Which of these 10 crystals of space group P3m1 has a band gap of 0.68 eV, within 0.07 eV? Each candidate is calculated in turn, with PBEsol in FLEUR. Structures: relaxed first with LDA, a separate method.

Candidates and their known mean atomic mass:

| candidate | mean atomic mass (u) |
|---|---|
| LuYGaN3 | 62.6 |
| NbW2C2N | 83.1 |
| GaBSbP | 58.3 |
| InCoCu | 79.1 |
| SiPbAs2 | 96.3 |
| GaInSb2 | 107.0 |
| MgZn2S3 | 41.9 |
| NbCr2Al2MoC2 | 46.4 |
| GaInN2 | 53.1 |
| MgZnO2 | 30.4 |

Earlier data on crystals of space group P3m1 help here. Those with a higher mean atomic mass tend to have a smaller band gap. So the mean atomic mass points to the next candidate.

1. The search begins with NbW2C2N, whose band gap is 0.00 eV.
2. Since the result is too low, the next candidate has a lower mean atomic mass. This is LuYGaN3, with 62.6 u. Its result: 0.67 eV.

This is the crystal that was sought.